Among 12 crystals that contain aluminium, I looked for one with a band gap of 0.938 eV, within 0.200 eV. I calculated the band gap with r2SCAN+D3(BJ)-ATM in the unnamed plane-wave code, one candidate at a time.

Earlier calculations give the volume per atom for all candidates. I list them below.

```
candidate  structure  volume per atom (Å³)
AlAgS2      P6_3/mmc                  19.4
KAlO2       P4_12_12                  14.5
LiAlO2      P4_12_12                  10.3
AlInAs2         P3m1                  25.3
AlBAs2          P3m1                  18.0
AlAgO2      P6_3/mmc                  10.9
AlAgSe2     P6_3/mmc                  22.8
NaAlO2      P4_12_12                  12.3
GaAlAs2         P3m1                  22.6
ScAlO3          R-3c                   9.4
AlN        rock salt                   8.2
LaAlO3          R-3c                  10.8
```

In my earlier results for crystals that contain aluminium, those with a larger volume per atom mostly have a smaller band gap. I used this to guide the choice, but only within crystals that contain aluminium. I started with AlAgS2, whose band gap came out as 2.077 eV. That is too high, so I moved to a crystal with a larger volume per atom: AlAgSe2, at 22.8 Å³. It gave 1.349 eV. From a linear estimate through the last two results, the target lies near a volume per atom of 24.7 Å³. The closest remaining candidate is AlInAs2, at 25.3 Å³. It gave 0.922 eV. With this result within the tolerance, the search is over after three runs, and this is the crystal I was after.